Which of the crystals of space group C2 that contain oxygen reaches the wanted bulk modulus?

We search 13 crystals of space group C2 that contain oxygen for one with a bulk modulus of 22.7 GPa, within 4.0 GPa, and calculate the bulk modulus with MACE-MPA-0+D3(BJ) in MACE for one candidate at a time.

Earlier calculations provide the formation energy of each candidate, listed below.

| candidate | formation energy (eV/atom) |
|---|---|
| Mg2Zn3HgO6 | −1.778 |
| ZrSi4GeO12 | −2.816 |
| LaYTa2O8 | −3.469 |
| P4S3O3 | −0.860 |
| GeC3O8 | −1.200 |
| MgSc3HfIn3O12 | −2.740 |
| Si2GeO6 | −2.604 |
| Si2SnCO8 | −2.081 |
| LaYNb2O8 | −3.306 |
| Al3AsP2O12 | −2.614 |
| Cs2BiSbO4 | −1.628 |
| Cs2Ag2SiGeO6 | −1.688 |
| Na2BiSbO4 | −1.668 |

For crystals of space group C2 that contain oxygen, earlier results show that the bulk modulus mostly falls as the formation energy rises, with a higher formation energy giving a lower bulk modulus. This steers the search.

The search begins with Na2BiSbO4. Its bulk modulus is 47.9 GPa. To bring the value down, we take GeC3O8, a crystal with a higher formation energy of −1.200 eV/atom. The result is 82.7 GPa. This time the rule of thumb fails: GeC3O8 moves the result away from the target. We keep in mind that formation energy is not all that counts and go on. To bring the value down, we take P4S3O3, a crystal with a higher formation energy of −0.860 eV/atom. The result is 21.2 GPa. The result identifies this crystal as the one sought, which completes the search.